Using the unnamed code with r2SCAN+D3(BJ)-ATM, we screen 11 films that contain niobium one by one for a surface energy of 0.821 J/m² within 0.090 J/m². From earlier calculations, the candidates have the following mean nearest-neighbour distances:

\begin{tabular}{lrrr}
\hline
candidate & crystal structure & film & mean nearest-neighbour distance (Å) \\
\hline
YNbO4(010) & C2/c & 16.4 Å & 1.935 \\
NbS(10-10) & NiAs type & 11.3 Å & 2.445 \\
Nb2Se3(010) & P2\_1/m & 6.9 Å & 2.483 \\
Ta5Nb(100) & P2/m & 5.7 Å & 2.679 \\
TaNbO5(010) & P2\_1/m & 7.7 Å & 1.857 \\
Sc2TaNbO8(010) & Cmmm & 10.4 Å & 1.971 \\
NbSiAs(100) & P4/nmm & 10.4 Å & 2.572 \\
Li2TaNbO6(11-20) & R-3 & 7.7 Å & 1.915 \\
HfTaNbC3(110) & I4mm & 9.0 Å & 2.160 \\
NbN(110) & I4\_1md & 17.5 Å & 2.178 \\
Nb2AsP(010) & Imm2 & 15.3 Å & 2.531 \\
\hline
\end{tabular}

Among films that contain niobium, a larger mean nearest-neighbour distance has mostly gone with a higher surface energy in earlier results, and this guides the search. We start with NbN(110), whose surface energy comes out as 3.233 J/m². Too high. A smaller mean nearest-neighbour distance is needed, so TaNbO5(010) (mean nearest-neighbour distance 1.857 Å) is calculated, giving 0.868 J/m². This crystal meets the target of 0.821 J/m², ending the search after two runs.